Which of these 8 crystals that contain gallium has a band gap of 1.058 eV, within 0.050 eV? We calculate the band gap one candidate at a time with PBEsol in VASP 6.6.1. The table gives the known mean atomic mass of each candidate.

```
candidate,structure,mean atomic mass (u)
Ga6Sb5As,Cm,91.8
AlGaIn3P5,Cm,59.6
Al2Ga3Bi2P3,R3m,77.4
LiGaF4,P-43m,25.4
Al2GaBP2N2,Pm,28.1
Ga5InAs6,Cm,76.1
AlGa2Sb2As,I-4m2,80.8
LiGaS2,R-3m,35.2
```

In earlier results for crystals that contain gallium, those with a higher mean atomic mass have tended to show a smaller band gap, and we use that to choose the next candidate.

1. We began with Al2Ga3Bi2P3, whose band gap comes out at 0.000 eV.
2. Too low. Going to a lower mean atomic mass, we tried Ga5InAs6 (76.1 u) and got 0.177 eV.
3. Since we fell short, the next candidate is AlGaIn3P5, whose mean atomic mass is lower at 59.6 u. It comes out at 1.116 eV.

After three runs, we have not found the crystal we were looking for. The results and the search rule point to a mean atomic mass between 59.6 u and 76.1 u, aiming at 1.058 eV, yet no candidate left to try has a value there. Of everything computed, AlGaIn3P5 came closest with 1.116 eV.